## A search of crystals of four elements for a given effective hole mass

Which of the 9 crystals of four elements has an effective hole mass of 2.33 mₑ? A result within 0.05 mₑ is accepted, and the effective hole mass is obtained for each candidate separately from LDA calculations in CP2K. The crystal structures had been relaxed with r2SCAN+D3(BJ) before these calculations were made.

The following values of the band gap are available from earlier calculations.

```
candidate	band gap (eV)
AlGa2BN4 (Pmm2)	2.2
Mo4TeSe4S3 (Cm)	0.6
Al4B4AsN7 (Pmm2)	1.3
AlB4As2N3 (Cm)	0.6
Al4B4PN7 (Pmm2)	1.5
Ga3In3Te4Se2 (Cm)	0.5
SeC2S2N2 (Pnma)	1.9
GaIn3Se2S2 (P3m1)	0.5
GaIn3Te2S2 (P3m1)	0.3
```

Earlier results for crystals of four elements show that those with a larger band gap mostly have a larger effective hole mass. This is used to guide the choice of the next candidate.

For Al4B4AsN7, taken first, the effective hole mass comes out as 0.41 mₑ. The value lies below the target. A candidate with a larger band gap is therefore needed, and SeC2S2N2, with 1.9 eV, is calculated, giving 2.35 mₑ. The search is concluded here, as this crystal gives the required value.